The aim of this experiment is to find the strain along [001] under uniaxial stress at which PtS (P4_2/mmc) has a Debye temperature of 222.3 K, with a tolerance of 0.4 K. The runs use PBEsol in Quantum ESPRESSO. We can perform runs at -2.25, -1.5, -0.75 and 0 %, but at no other settings.

At 0 %, the starting point, the calculation gives 231.4 K.

The value obtained at the extreme setting used first is too high. This leaves only the settings on one side to be examined, beginning with −1.5 %, for which the calculation gives 226.1 K.

A linear estimate from the last two points puts the target near −2.58 %, so the run is made at −2.25 %, the closest setting available, and gives 222.5 K.

That is within the tolerance, and no further run is needed.

Each run mentioned above appears once in the table below, in the order of execution.

| strain (%) | elastic Debye temperature (K) |
|---|---|
| 0 | 231.4 |
| −1.5 | 226.1 |
| −2.25 | 222.5 |